Here's the question: at which strain along [100] under uniaxial stress does the mean nearest-neighbour distance of Al3Ga5Sb4As4 (Cm) reach 2.500 Å, to within 0.001 Å? We answer it with LDA calculations in VASP. Before guessing, remember that the setting can only be -1, 0, +1 and +2 %, because those are the runs we are able to do.

We start at +2 % and get 2.505 Å. With the value too high, and given that stretching a crystal usually moves its atoms apart, the next setting to try is +1 %. It gives 2.500 Å. Here the result is inside the tolerance, and the search is done after two runs.